Question: which of 12 crystals that contain zirconium has a band gap of 3.65 eV, within 0.10 eV? The band gap is calculated with vdW-DF3-opt1 in Quantum ESPRESSO 7.5, one candidate at a time.

Known mean nearest-neighbour distance, taken from earlier calculations, per candidate:

```
candidate           mean nearest-neighbour distance (Å)
ZrNi2Sn (P6_3/mmc)                               2.5972
ZrTiS6 (Pm)                                      2.3037
ZrAlNi2 (P6_3/mmc)                               2.5005
Zr2PtS6 (P-31m)                                  2.4637
SrZrO3 (R-3c)                                    2.1740
ZrAl2Ru (F-43m)                                  2.7363
ZrCuGe2 (P4/nmm)                                 2.5960
ZrS3 (P2_1/m)                                    2.3475
BaSrZr2O6 (I-42m)                                2.2161
Zr2Nb4C3 (P-3m1)                                 2.2130
Ba2ZrSnO6 (Fm-3m)                                2.2436
ZrPtGe2 (P4/nmm)                                 2.7001
```

For crystals that contain zirconium, earlier results indicate that the band gap is mostly smaller where the mean nearest-neighbour distance is larger. The search uses this to decide which candidate to try.

First candidate: ZrTiS6, with 0.55 eV.

That is too low. So the next candidate has a smaller mean nearest-neighbour distance: Zr2Nb4C3, with 2.2130 Å. It gives 0.00 eV.

For Zr2Nb4C3, the value moved the wrong way. The mean nearest-neighbour distance is not the only factor. The search goes on. Since the value was below the target, SrZrO3 was tried next, with a smaller mean nearest-neighbour distance of 2.1740 Å. The result was 3.71 eV.

This is the crystal searched for. The search ends.